You vary the pressure for NiAg2Sn (Heusler) until its volume per atom comes to 16.29 Å³ within 0.06 Å³. The calculations run in VASP with PBEsol. You can run the calculation only at 0, 3, 6 and 12 GPa.

The search begins at 12 GPa, which gives 15.04 Å³. So far the result is too low. We know that pressure lowers the volume per atom. This tells us which side to search, and the next run uses 6 GPa, which gives 15.60 Å³. From a linear estimate, the target lies at about −1.4 GPa. You run the nearest setting, 0 GPa, which gives 16.31 Å³. This lies within the tolerance, so the search stops.